Target: entropy at 298 K of 17.72 J/(K·mol of atoms) for TaC (rock salt), within 0.20 J/(K·mol of atoms). Setting to vary: share of Ta replaced by Nb. Calculations with PBEsol in VASP. We can compute at 0, 25, 50, 75 and 100 % and at no other settings.

Initial setting 100 %. Got 17.01 J/(K·mol of atoms). The first run used the setting at one end of the range. Its value was too low. Only settings on one side are left, so 50 % is next. It gives 18.63 J/(K·mol of atoms). From a straight line through the last two results: about 78 %. Nearest setting, 75 %, gives 17.79 J/(K·mol of atoms). Close enough to 17.72 J/(K·mol of atoms). Search done after three runs.